The aim was to find the biaxial strain in the (0001) plane at which the band gap of MoTeS (R3m) reached 0.499 eV within 0.007 eV. This was determined from rev-vdW-DF2 calculations in VASP 6.6.1. The grid of settings comprised -2.4, -1.6, -0.8 and 0 % only.

The initial setting was -0.8 %, giving 0.482 eV. The result fell short of the target. With only one point available, the direction of change was unknown, and a further run at -2.4 % gave 0.556 eV. Because the target fell between the results for -2.4 % and -0.8 %, the search continued at -1.6 %, which lies between them. The result was 0.517 eV. The settings -1.6 % and -0.8 % are neighbours, and the target of 0.499 eV lay between their results. Neither result fell within the tolerance, so the search ended without a match. The closest was -0.8 % at 0.482 eV. A linear estimate between the two put the target near -1.19 %.

For reference, the runs were collected in the table below, arranged in the sequence in which they were made.

```
strain (%)  band gap (eV)
-0.8                0.482
-2.4                0.556
-1.6                0.517
```